For 10 crystals of the NiAs type I look for a volume per atom of 17.651 Å³, allowing 0.300 Å³. The volume per atom is calculated in VASP with LDA, one candidate after another.

The mean atomic mass of each candidate is already known and is listed below.

| candidate | mean atomic mass (u) |
|---|---|
| NbC | 52.5 |
| FeS | 44.0 |
| CoBi | 134.0 |
| CoAs | 66.9 |
| PdSi | 67.3 |
| CoP | 45.0 |
| SiGe | 50.4 |
| LaS | 85.5 |
| TiP | 39.4 |
| CoSb | 90.3 |

The choice is guided by a trend seen earlier for crystals of the NiAs type. Where the mean atomic mass is higher, the volume per atom is mostly larger as well.

For NbC, the first candidate, the result is 11.020 Å³.

To bring the value up I take CoSb, whose mean atomic mass of 90.3 u is higher. It yields 15.878 Å³.

The result stays under the target, so the next candidate should have a higher mean atomic mass. For CoBi, with 134.0 u, I get 17.656 Å³.

With this result the crystal matches the target, and I stop.